The task was to find, by calculation with PBEsol in VASP, the pressure at which KMg4As2P (P4/mmm) has a density of 2.794 g/cm³ within 0.020 g/cm³. I should say that runs are possible at 0, 1, 2, 3 and 4 GPa and at nothing in between.

Starting at 0 GPa, the result was 2.713 g/cm³. The value so far is too low. Since pressure raises the density, the next setting belongs on the side that corrects this, so I tried 1 GPa, which gives 2.805 g/cm³. This result is close enough to 2.794 g/cm³, so no further runs are needed. The search took two runs in total. Between the runs, an interpolation puts exactly 2.794 g/cm³ at about 0.88 GPa.